### Finding the pressure that sets the density of La2ScAl3O9 (Cmmm)

For La2ScAl3O9 (Cmmm) we seek the pressure that brings its density to 6.05 g/cm³, allowing a tolerance of 0.01 g/cm³. The calculations are run with MACE-MPA-0+D3(BJ) in MACE. We are restricted to the settings 0, 2, 4 and 8 GPa, since runs are possible at these and at no others.

The first run, at 0 GPa, gives 5.83 g/cm³. As the current value is too low and pressure raises the density, the search moves to 4 GPa. This gives 5.95 g/cm³.

A straight line through the last two runs reaches the target at about 7.3 GPa. The nearest available setting is 8 GPa, which gives 6.05 g/cm³. We are within the tolerance, so the search is complete.